**Searching crystals that contain germanium for a chosen band gap**

The task is to pick from 17 crystals that contain germanium the one whose band gap is 0.96 eV, to within 0.10 eV. Each candidate in turn is calculated with WC, using SIESTA 5.4.2. Each candidate's volume per atom, taken from earlier calculations:

| candidate | structure | volume per atom (Å³) |
|---|---|---|
| GeSn3Se8 | C2 | 30.11 |
| Ti2GeSnO8 | Cmm2 | 10.76 |
| GePbSeS | Pmm2 | 25.75 |
| Si2Ge2SnC | Imm2 | 19.43 |
| GeSnC2 | P-4m2 | 14.16 |
| Zr2SiGeO8 | I-4 | 10.16 |
| NaLaGe2O6 | I-42m | 10.94 |
| Mn3Ge | Cu3Au type | 11.78 |
| Ge3Sn3N8 | Pm | 14.40 |
| Zr2HfGeO8 | Cm | 13.39 |
| Si7Ge | R-3m | 20.73 |
| GaGeBiTe4 | I-4m2 | 30.12 |
| ScVSiGe | Pm | 15.78 |
| ZnCdGeO4 | Imma | 11.82 |
| Hf5GeN8 | F-43m | 12.60 |
| HfGeO4 | Cmmm | 11.10 |
| TaNb3Ge4Sn2Sb2 | I4mm | 19.08 |

For crystals that contain germanium, earlier results show that a larger volume per atom mostly goes with a smaller band gap. This guides the choice.

First comes Si7Ge, with a result of 0.25 eV. This lies below the target. We move to a smaller volume per atom and pick ScVSiGe (15.78 Å³). It gives 0.00 eV. The result for ScVSiGe went the wrong way. The volume per atom does not fully control the result. The search continues. Since the value is too low, the next candidate has a smaller volume per atom. That is Ti2GeSnO8, with 10.76 Å³. Its result is 1.43 eV. The last two results, joined by a straight line, point to a volume per atom of about 12.41 Å³. Nearest among the remaining crystals is Hf5GeN8, with 12.60 Å³. Its result is 0.62 eV. A linear estimate from the last two points gives a volume per atom of about 11.83 Å³. Of those left, ZnCdGeO4 comes nearest, with 11.82 Å³. It gives 0.48 eV. The result for ZnCdGeO4 moved away from the target, against the rule of thumb. So volume per atom is not all that counts. The search goes on. Since the value is too low, the next candidate has a smaller volume per atom. That is NaLaGe2O6, with 10.94 Å³. Its result is 1.03 eV. The target was 0.96 eV, and this crystal meets it. We stop after six runs.